**Finding a target work function in films with (0001) faces**

Which of 13 films with (0001) faces has a work function of 3.9 eV, within 0.1 eV? We calculate the work function one candidate at a time with PBEsol in Quantum ESPRESSO. The table lists the mean nearest-neighbour distance of each candidate from earlier calculations.

```
candidate        crystal structure                     film  mean nearest-neighbour distance (Å)
Sc2Se2O(0001)                    –   7 Å, Se at the surface                                2.392
MoSi2(0001)                 P6_222                    8.8 Å                                2.485
MgAl2(0001)              CdI2 type                    7.2 Å                                2.960
W2Mo5(0001)                      –  13 Å, Mo at the surface                                2.604
La2Al3In3(0001)                  –   9 Å, In at the surface                                2.947
Ag(0001)                         –   7 Å, Ag at the surface                                2.852
In2Pt3(0001)              P6_3/mmc                   13.7 Å                                2.715
In(0001)                  P6_3/mmc                   13.6 Å                                3.287
Zr3Hf(0001)               P6_3/mmc                    5.1 Å                                2.913
ReW2Mo4(0001)                    –  13 Å, Re at the surface                                2.603
Zr(0001)                       hcp                   10.2 Å                                3.024
Nb3Te4(0001)                P6_3/m                    7.2 Å                                2.700
Ti3Sn(0001)               P6_3/mmc                    4.7 Å                                2.724
```

Earlier results show a trend for films with (0001) faces. A larger mean nearest-neighbour distance usually comes with a smaller work function. We choose candidates with this in mind. The search begins with Ti3Sn(0001). The result is 4.3 eV. Above target. Zr(0001) has a larger mean nearest-neighbour distance, 3.024 Å, and gives 4.3 eV. This is too high, so we pick a crystal with a larger mean nearest-neighbour distance: In(0001), at 3.287 Å. It gives 4.0 eV. This crystal fits, and the search is done after three runs.